Which of 10 crystals that contain copper has a band gap of 1.86 eV, within 0.05 eV? To find out, we run r2SCAN0 calculations in VASP, one candidate per run. These calculations start from structures relaxed earlier with another method, namely HSE06. The table gives the mean atomic mass for all the candidates, known beforehand.

```
candidate,structure,mean atomic mass (u)
CdCu2SnS4,I-4,61
Cu2ZnSnS4,I-4,55
AlCuO2,R-3m,31
AlGaCu2Se4,I-4,67
GaInCuAgSe4,I-4,84
InCuTe2,I-42d,108
Zn2AlCuTe4,I-42m,91
ZnCdCu4Sn2S8,C2,58
Zn2AlCuTe4,Ama2,91
GaCuS2,I-42d,49
```

Going by earlier results for crystals that contain copper, those whose mean atomic mass is higher mostly have a band gap that is smaller. That steers the next pick.

Our first calculation is for ZnCdCu4Sn2S8, which comes to 2.22 eV. That is too high, so a crystal with a higher mean atomic mass comes next: AlGaCu2Se4, with a mean atomic mass of 67 u. It gives 2.68 eV. Here the rule of thumb fails, since AlGaCu2Se4 ends up further from the target, so something besides the mean atomic mass plays a part. With the result above the target, we chose Zn2AlCuTe4 (Ama2), which had a higher mean atomic mass at 91 u, and got 2.39 eV. The result exceeds the target, and the search turns to a higher mean atomic mass. The choice is InCuTe2, at 108 u, which yields 1.84 eV. This is the crystal that meets 1.86 eV, and we stop.